**Search over biaxial strain in the (100) plane for the target strain normal to the plane of CsPbBr2Cl (P4/mmm)**

The goal is the biaxial strain in the (100) plane that brings the strain normal to the plane of CsPbBr2Cl (P4/mmm) to 0.166 %, with a tolerance of 0.040 %. The runs use WC in SIESTA. Our setup supports runs at -1.6, -0.8, +0.8 and +1.6 % only.

A first run at -1.6 % returns 0.377 %.

Because a crystal that is stretched in a plane usually gets thinner across it, a result that is too high points to -0.8 % as the next setting. That run gives 0.189 %. That is within the tolerance, which ends the search after two runs.